The pressure is sought at which MgCu2 (cubic Laves) has a melting point of 1372.68 K, to within 20.00 K. The melting point is calculated with PBEsol using VASP. Melting was simulated with a machine-learned potential, and the result corrected to PBEsol. Calculations are available only at the following settings: 0, 5, 10 and 15 GPa.

At 15 GPa, the first run yields 1469.40 K. The first run used the extreme setting at one end of the available range, and its value was already too high. Only settings on one side of it could therefore bring the value down, and the next run used 5 GPa, which gave 1281.35 K.

A straight line through the last two runs reaches the target at about 9.9 GPa. The nearest available setting is 10 GPa, which gives 1377.53 K. With 1377.53 K at 10 GPa, the target of 1372.68 K is met. In total, three runs were made.